Tuning the maximum atomic spin moment of FeP (Pnma) by biaxial strain in the (010) plane

The question here is which biaxial strain in the (010) plane gives FeP (Pnma) a maximum atomic spin moment of 0.58 μB, within 0.01 μB, and we settled it with PBE calculations in VASP. Calculations are available only at -3, -2, -1 and 0 %, so the answer is limited to these settings.

The first run, at 0 %, gives 0.68 μB.

With the first run at an extreme setting giving too high a value, there was only one way to go, and -1 % was run next, giving 0.65 μB.

A straight line through the last two runs reaches the target at about -3.3 %. The nearest available setting is -3 %, which gives 0.58 μB.

This lies within the tolerance around the target of 0.58 μB, so the search ends after three runs.